At what share of Sc replaced by Al does the mean nearest-neighbour distance of ScN (rock salt) come to 2.15 Å within 0.01 Å? I determined this with PBEsol calculations in GPAW. The available runs cover 0, 25, 50, 75 and 100 % and nothing in between.

The run at 0 % comes out at 2.23 Å. My first run used a setting at one end of the available range, and the value came out too high. That left only the settings on one side. I ran 25 % next, and it gave 2.19 Å. A straight line through the last two runs reaches the target at about 50 %. The nearest setting available is 50 %, which gives 2.15 Å. That is within the tolerance, so I ended the search here after three runs.